The task is to find, among 11 crystals of space group I-42d, one with a band gap of 10.07 eV (within 0.20 eV). Candidates are calculated one by one using HSE06 in the unnamed code. For reference, the table below gives the mean nearest-neighbour distance of the candidates, taken from earlier calculations.

```
candidate,mean nearest-neighbour distance (Å)
MgHgTe2,2.8087
BeGeN2,1.7901
MgSiAs2,2.4239
GeSnP2,2.4559
CO2,1.3828
GaCuS2,2.3010
CuInS2,2.3783
BeCN2,1.5321
AgBS2,2.0990
CdGeP2,2.3942
GaAlAs2,2.4600
```

For crystals of space group I-42d, the mean nearest-neighbour distance and the band gap have mostly moved in opposite directions in earlier results. So we pick candidates with that in mind.

1. Candidate one is BeGeN2, which gives 4.46 eV.
2. That is too low, so next is a crystal with a smaller mean nearest-neighbour distance. This is CO2, at 1.3828 Å, and it gives 10.06 eV.

This is the crystal we were looking for, so the search stops here.